For AlCoCu (Imma), we search for the pressure that brings the lattice parameter a to 4.564 Å, allowing a deviation of 0.006 Å. All runs use MACE-MPA-0 in MACE 0.3.16. Only the following settings are available for runs: 0, 4, 8 and 12 GPa.

At 0 GPa, the starting point, the result is 4.642 Å.

At this stage the value is too high. Physics helps with the next step: pressure usually shortens the lattice parameters. We therefore choose 4 GPa, which gives 4.608 Å.

From a straight line through the last two points we estimate 9.2 GPa. The closest setting available is 8 GPa, giving 4.577 Å.

We moved in the right direction, but not far enough. The next run, at 12 GPa, gives 4.548 Å.

Between 8 GPa and 12 GPa, which are adjacent settings, the result crosses the target of 4.564 Å. Neither of them is within the tolerance, however. Of the two, 8 GPa comes closest with 4.577 Å. Drawing a straight line between the two results, we would expect the target at about 9.8 GPa.